Which of 10 point defects in crystals that contain phosphorus has a change in volume per atom of -0.66 %, within 0.10 %? I calculated the change in volume per atom with PBE in the unnamed code, one candidate at a time. Values of the distance to the site's neighbours from earlier calculations are available for all candidates. They are listed here.

| candidate | crystal structure | defect | mean distance to neighbours (Å) |
|---|---|---|---|
| Ga4Sb2AsP | Pm | Se-doped, cell of 32 atoms | 2.6237 |
| Zr2As3P | Pm | 25% Hf | 2.8237 |
| LiMgP | P-62m | 16.7% Te | 2.9049 |
| Al2Ga2AsPN2 | P2 | Si-doped, cell of 32 atoms | 2.3963 |
| Al7As5P2 | R3m | Mg-doped, cell of 56 atoms | 2.5758 |
| Al2GaP3 | Cm | Sn-doped, cell of 24 atoms | 2.5750 |
| AlGa4In3P8 | Pm | Ru-doped, cell of 32 atoms | 2.2925 |
| TaNbAsP | Imm2 | Si-doped, cell of 36 atoms | 2.6000 |
| Al2Ga4As3P3 | Cm | C-doped, cell of 36 atoms | 2.0466 |
| Ga2In3P5 | R3m | Mg-doped, cell of 30 atoms | 2.5073 |

Among point defects in crystals that contain phosphorus, earlier results show that those with a larger distance to the site's neighbours mostly have a larger change in volume per atom. I used this to guide the choice.

For the first candidate, Si-doped Al2Ga2AsPN2, the change in volume per atom is 0.34 %.

Since the result is too high, the next candidate has a smaller distance to the site's neighbours. I chose Ru-doped AlGa4In3P8 (2.2925 Å), which gives -0.68 %.

This crystal meets the target of -0.66 %, and I ended the search here.